LiAlO2 (R-3m): band gap against biaxial strain in the (0001) plane

Calculations with PBE in Elk are used to find a suitable biaxial strain in the (0001) plane for LiAlO2 (R-3m). The target is a band gap of 6.2 eV. The tolerance is 0.1 eV. The crystal structures were relaxed beforehand with PBEsol. Calculations are restricted to the settings -0.75, 0, +0.75 and +1.5 %.

The search starts at +1.5 %. The result is 6.0 eV.

The first run used the setting at one end of the range, and its value is too low. Only settings on one side of it remain. The next run uses +0.75 %. It gives 6.2 eV. This value lies within the tolerance. The search is complete after two runs.